Target: a density of 6.1 g/cm³ within 0.2 g/cm³, among 14 crystals of space group P4/mmm. Each candidate is calculated in turn with PBEsol in Quantum ESPRESSO. The mean atomic mass of each candidate is already known:

| candidate | mean atomic mass (u) |
|---|---|
| CaSn2PbO6 | 58.1 |
| CrMoO6 | 30.5 |
| CoMoSi4 | 44.5 |
| ZrTi2PbO6 | 49.0 |
| NaSr2AuO4 | 57.4 |
| HfTiPb2O6 | 73.7 |
| Ca2ScTaO6 | 40.2 |
| La2PS | 85.2 |
| Ca2NiCuO6 | 29.8 |
| Mg6SbPN2 | 32.7 |
| BaSrTiNbO6 | 46.2 |
| Fe6CoPd5 | 77.2 |
| TiNbN2 | 42.2 |
| AgMo3 | 98.9 |

The choice is guided by earlier results for crystals of space group P4/mmm: where the mean atomic mass is higher, the density is mostly higher as well.

For ZrTi2PbO6, the first candidate, the density is 7.1 g/cm³. Since the value is too high, the search moves to a lower mean atomic mass: Ca2ScTaO6 (40.2 u), giving 5.2 g/cm³. A straight line through the last two points calls for a mean atomic mass of about 44.4 u. CoMoSi4, whose mean atomic mass is 44.5 u, comes nearest and gives 5.9 g/cm³. The result is within the tolerance, and this crystal is the one sought.